This memo describes a search among 13 films that contain gallium for one with a minimum direct gap of 1.739 eV, within 0.070 eV. Candidates are calculated one by one with LDA in VASP 6.6.1. Earlier calculations provide the mean nearest-neighbour distance for each candidate. These values are given in the following table.

```
candidate             crystal structure                    film  mean nearest-neighbour distance (Å)
Ga2In2As3P(11-20)                   R3m                   6.1 Å                                2.442
GaN(110)                    zinc blende                  11.0 Å                                1.896
LiGaO2(11-20)                      R-3m                   5.8 Å                                1.895
GaInBiAs(11-20)                    P3m1                   4.3 Å                                2.502
AlGaO3(100)                        C2/m                  11.5 Å                                1.829
Ga4BiSbP2(11-20)                      –  8 Å, Bi at the surface                                2.405
Al2Ga2In2As5N(11-20)                  –   8 Å, N at the surface                                2.278
AlGa2P3(11-20)                     P3m1                   7.7 Å                                2.315
Ga3SbAsP(11-20)                    P3m1                   4.0 Å                                2.368
GaIn2AsP2(010)                     Imm2                   6.1 Å                                2.432
Li3AlGa2O6(100)                    C2/m                   8.6 Å                                1.893
GaInSbAs(11-20)                     R3m                   8.5 Å                                2.543
AlGa2Sb3(11-20)                    P3m1                   4.3 Å                                2.590
```

Within films that contain gallium, earlier results show a smaller minimum direct gap for most of those with a larger mean nearest-neighbour distance. This serves as a guide in choosing among the candidates.

The search begins with Ga4BiSbP2(11-20). Its minimum direct gap is calculated as 1.069 eV.

With the result too low, a candidate with a smaller mean nearest-neighbour distance is selected, namely Al2Ga2In2As5N(11-20) at 2.278 Å. It yields 0.869 eV.

Against the expected tendency, Al2Ga2In2As5N(11-20) gives a result further from the target. The mean nearest-neighbour distance evidently does not determine the outcome on its own, and the search proceeds. Since the result falls short of the target, the next candidate should have a smaller mean nearest-neighbour distance. This is GaN(110) (1.896 Å), which gives 1.699 eV.

This crystal meets the target of 1.739 eV within the tolerance and is the one sought.